### Tuning the uniaxial stress of ZnS (zinc blende) by strain along [110] under uniaxial stress

At what strain along [110] under uniaxial stress is the uniaxial stress of ZnS (zinc blende) equal to 0.94 GPa, within 0.09 GPa? PBE calculations in VASP 6.6.1 give the answer. The search is limited to -1, -0.5, +0.5 and +1 %, as runs at other settings are not possible.

A run at +0.5 % yields 0.45 GPa. The value so far is too low. Since more stretching needs more tensile stress, the next setting is +1 %. It gives 0.89 GPa. Close enough to the target. Search finished after two runs.